It is asked at which biaxial strain in the (0001) plane the maximum zone-centre phonon frequency without LO shift of Al5GaP6 (P31m) reaches 466.4 cm⁻¹, within 2.0 cm⁻¹. The question is answered by calculations with r2SCAN+D3(BJ)-ATM in the unnamed code. The settings open to calculation are restricted to -1.6, -0.8, 0, +0.8 and +1.6 %.

The search is begun at 0 %, where 446.2 cm⁻¹ is obtained. This falls short of the target, but one run alone does not reveal how the value responds to the setting. A second run at +1.6 % gives 429.6 cm⁻¹.

A linear estimate from the last two runs places the target at about −1.95 %. The run is therefore made at −1.6 %, the nearest available setting, and yields 465.4 cm⁻¹. The deviation from the target of 466.4 cm⁻¹ is within the tolerance, so the search stops here, after three runs in all.